Picking one of the crystals of two elements by its heat capacity at 300 K

The goal is a heat capacity at 300 K of 22.80 J/(K·mol of atoms), within 0.10 J/(K·mol of atoms), among 9 crystals of two elements. The candidates are calculated one by one with PET-OMAD-S in UPET. Earlier calculations already give the volume per atom of each candidate, as listed in the table below.

```
candidate     structure  volume per atom (Å³)
NbAl               Cmmm                  16.4
SrAl2       cubic Laves                  22.9
GaP            P4_2/mnm                  21.2
OsB2           P6_3/mmc                   8.9
LiPd            WC type                  13.5
BaO           rock salt                  20.9
Ni3Sn        Cu3Au type                  12.4
PdTe2         CdI2 type                  23.8
Rb2Te      antifluorite                  49.9
```

Earlier results for crystals of two elements show that those with a larger volume per atom mostly have a higher heat capacity at 300 K, and this guides which candidate to try next.

For PdTe2, the first candidate, the calculation yields 24.72 J/(K·mol of atoms). That is too high, so a crystal with a smaller volume per atom is next: NbAl, whose volume per atom is 16.4 Å³. It gives 22.79 J/(K·mol of atoms). This crystal meets the tolerance, and the search closes after two runs.